Finding the pressure at which Ag2Pd (Immm) reaches a set volume per atom

At which pressure does the volume per atom of Ag2Pd (Immm) reach 15.785 Å³, within 0.050 Å³? I answer this with PBE calculations in VASP. Only the following settings can be used for a run: 0, 3, 6 and 9 GPa.

My first run is at 0 GPa and gives 16.866 Å³.
At this point the result was too high. It is known that pressure lowers the volume per atom, so the next run used 3 GPa and gave 16.454 Å³.
The straight line through the last two results crosses the target at about 7.9 GPa. At the nearest setting, 9 GPa, I get 15.787 Å³.
With that, the target is met and no further runs are needed.